### Tuning the change in volume per atom of In2Cu2TeS3 (C2) by means of the pressure

The aim here is to find the pressure at which In2Cu2TeS3 (C2) has a change in volume per atom of −5.1 %, within 0.2 %, using PBEsol calculations in GPAW 26.7.0. The workflow supports runs at the following settings only: 1, 2, 3 and 4 GPa.

We start at 2 GPa, which gives −2.7 %.

Since the value is too high and one run gives no sense of direction, 1 GPa is tried next. The result is −1.4 %.

A linear estimate from the last two results puts the target at roughly 3.8 GPa, so the next run is at 4 GPa. It gives −5.0 %.

The result is close enough to −5.1 %, and the search stops here after three runs.